Which of the crystals of space group Cm has the wanted formation energy

From 16 crystals of space group Cm, find one with a formation energy of -2.070 eV/atom, to within 0.100 eV/atom. Candidates are calculated singly with PBEsol in the unnamed code. Earlier calculations give the following values of mean nearest-neighbour distance for the candidates.

```
candidate,mean nearest-neighbour distance (Å)
AlGaInSb3,2.68
ThZrTiO6,1.99
Pb4TeSO10,1.90
Li3AlGa2O6,1.80
Li3Al2GaO6,1.78
Zn2SeS,2.35
Sr2Mg3CdBi2Sb2,2.98
Mg2AlGa3O8,1.91
Mg2Al3GaO8,1.87
In6Bi2Sb3P,2.75
AlIn2AsP2,2.44
Cu3Ag6Pd3Sn4,2.77
In6Sb3As2P,2.66
ZrTiN2,2.15
Sr2MgCd3Bi2Sb2,2.98
Si3GeC4,1.89
```

Earlier results for crystals of space group Cm show that those with a larger mean nearest-neighbour distance mostly have a higher formation energy. This guides the choice of the next candidate.

1. Starting with Si3GeC4, the result is -0.105 eV/atom.
2. Above the target: a smaller mean nearest-neighbour distance is needed, and Li3Al2GaO6, at 1.78 Å, gives -2.294 eV/atom.
3. Drawing a straight line through the last two results gives a mean nearest-neighbour distance of about 1.79 Å for the target. Next, then, is Li3AlGa2O6 (1.80 Å), with -2.087 eV/atom.

Here the crystal meets the target of -2.070 eV/atom, and no further candidates need checking.